The task is to find, among 13 crystals that contain germanium, a crystal whose shear modulus is 53.9 GPa, within 2.0 GPa. Each candidate is calculated in turn with PET-OMat-S as implemented in UPET 0.3.1. Earlier calculations provide the volume per atom for every candidate. These values are collected below.

```
candidate     structure  volume per atom (Å³)
PtIr3Ge4             Pm                16.203
Mg2GeSnN4            Pc                13.202
AlFe2Co4Ge       P4/nmm                11.669
PtIrSiGe           P4mm                15.174
CoNiPt2Ge4           Pm                15.192
Ni2PdPtSiGe3         Pm                14.821
CdGeBiN            P3m1                24.273
Si5GeSn2           Cmm2                24.238
Si2Ge3Sn6Pb          C2                30.814
Co3NiSi2Ge2          Pm                12.621
KNaGe7             P3m1                22.562
Pd4SiGe          P4/mmm                16.307
Ge4SeS3           Pm-3m                20.861
```

In crystals that contain germanium, as earlier results show, those with a larger volume per atom mostly have a lower shear modulus. The search is directed accordingly.

1. For PtIrSiGe, the first candidate, the shear modulus comes out as 48.6 GPa.
2. With the result below the target, we continue with Mg2GeSnN4, whose volume per atom is smaller at 13.202 Å³. It gives 72.7 GPa.
3. A straight line through the last two results puts the target at a volume per atom of about 14.740 Å³. Of the crystals left, Ni2PdPtSiGe3 comes nearest, with 14.821 Å³, and gives 52.9 GPa.

This value agrees with the target of 53.9 GPa within the tolerance, so this crystal is the one looked for.